Finding the share of Si replaced by Ge that gives SiO2 (P6_3/mmc) a chosen formation energy

I want to find the share of Si replaced by Ge at which SiO2 (P6_3/mmc) has a formation energy of −1.8396 eV/atom, within 0.0700 eV/atom. For this I use PBEsol in the unnamed plane-wave code. Runs are possible at 0, 25, 50, 75 and 100 %, and at no other settings.

My first calculation is at 100 %. It gives −1.5205 eV/atom. My first run used a setting at one end of the range, and the value came out too high. That leaves settings on one side only, so I try 75 % next, which gives −1.8407 eV/atom. That meets the target −1.8396 eV/atom within the tolerance, and I stop.